**Matching a target electronic permittivity among crystals of two elements**

Which of 11 crystals of two elements has an electronic permittivity of 5.8, within 0.1? The electronic permittivity is calculated with r2SCAN+D4 in the unnamed plane-wave code, one candidate at a time.

From previous calculations, the band gap of every candidate is known. The table lists them.

| candidate | structure | band gap (eV) |
|---|---|---|
| BN | wurtzite | 5.742 |
| La2O3 | P-3m1 | 4.226 |
| CdF2 | fluorite | 3.819 |
| RbCl | rock salt | 5.588 |
| MgSe | NiAs type | 3.146 |
| Li2O | antifluorite | 5.784 |
| GaN | P6_3/mmc | 1.966 |
| MgS | NiAs type | 4.089 |
| AlN | P6_3/mmc | 4.098 |
| GaS | Pnnm | 2.281 |
| Si3N4 | Fd-3m | 4.062 |

For crystals of two elements, earlier data suggest the band gap and the electronic permittivity mostly move in opposite directions: a larger band gap usually means a lower electronic permittivity. This steers the search.

For the first candidate, RbCl, the calculated electronic permittivity is 2.3. That is too low, so a crystal with a smaller band gap is next: GaS, whose band gap is 2.281 eV. It gives 6.5. A linear estimate from the last two results points to a band gap of about 2.832 eV. The closest remaining candidate is MgSe (3.146 eV), which gives 5.8. That is a match, which ends the search after three runs.